# Identifying a crystal among crystals that contain titanium with a required electron–phonon coupling constant

This brief records a search among 8 crystals that contain titanium for an electron–phonon coupling constant of 0.224 (tolerance 0.020). Each candidate is calculated in turn with the unnamed plane-wave code at the r2SCAN level. For each candidate, the Fermi velocity has already been calculated. These values are as follows.

```
candidate        mean Fermi velocity (×10⁵ m/s)
TiN (rock salt)                             7.3
TiN (P6_3/mmc)                              4.9
ZrTi2C (Cmmm)                               3.0
TiW3 (Fm-3m)                                5.9
ZrTi2N (Cmmm)                               3.8
TiPd2 (Immm)                                4.1
TiN (NiAs type)                             4.5
ZrTi2O (Cmmm)                               3.1
```

For crystals that contain titanium, previous results indicate that the electron–phonon coupling constant is mostly larger where the Fermi velocity is higher. The choice of candidates is guided accordingly. The search starts with TiN (NiAs type), and the result is 0.350. The result is too high, so a crystal with a lower Fermi velocity is taken next: ZrTi2N, with a Fermi velocity of 3.8 ×10⁵ m/s. It gives 0.234. This is the crystal that was sought, and the search ends here.